## Which of the crystals of space group P-6m2 has the elastic constant C13 we want

Here's the question. We have 9 crystals of space group P-6m2. Which one has an elastic constant C13 of 66 GPa, within 6 GPa? We calculate the elastic constant C13 with PET-OMAD-S in UPET, one candidate at a time.

Each candidate has a known volume per atom from earlier calculations. They are listed below.

| candidate | volume per atom (Å³) |
|---|---|
| TiMoSiGe | 15.165 |
| RbBa2PCl2 | 34.490 |
| La2Sc2Si3 | 27.968 |
| ScTi6V | 16.823 |
| TiRuWC | 12.427 |
| TiWN2 | 9.749 |
| LaScO3 | 18.632 |
| Al3Cu3Ir2 | 14.302 |
| CaLiY6 | 30.632 |

In crystals of space group P-6m2, earlier results link the two the other way round. A larger volume per atom mostly means a lower elastic constant C13. We let that steer the choice.

Let's begin with La2Sc2Si3. We get 42 GPa. That's below the target. We go for a smaller volume per atom: LaScO3, with 18.632 Å³. Result: 64 GPa. That is within the tolerance of the target. So we have found it, after two runs.